**Tuning the mean nearest-neighbour distance of MnNi2Ge (Heusler) by pressure**

The aim was to find the pressure at which the mean nearest-neighbour distance of MnNi2Ge (Heusler) came to 2.4690 Å, within 0.0020 Å. The runs used PBE in VASP. Only a fixed set of settings was available for the simulations: 0, 2.5, 5, 7.5 and 10 GPa.

A first calculation at 5 GPa yielded 2.4903 Å.

The value so far was too high. Since pressure usually brings the atoms closer together, the next run used 10 GPa, which gave 2.4691 Å.

The run at 10 GPa gave 2.4691 Å, close enough to 2.4690 Å, and the search ended after two runs.